This section finds the biaxial strain in the (001) plane at which the strain normal to the plane of Ba4Sn5PbO15 (P4/mmm) comes to -0.6 %, within 0.1 %, using calculations with PBE in VASP 6.6.1. Calculations are available only at -2, -1, +1 and +2 %.

A first run at -2 % yields 1.3 %. So far the value is too high. It is known that a crystal that is stretched in a plane usually gets thinner across it, and this points to -1 % as the next setting. The calculation there gives 0.6 %.

The last two runs, joined by a straight line, point to about +0.7 %. The nearest setting on offer is +1 %. It gives -0.6 %. The target is reached within the tolerance, and the search finishes here.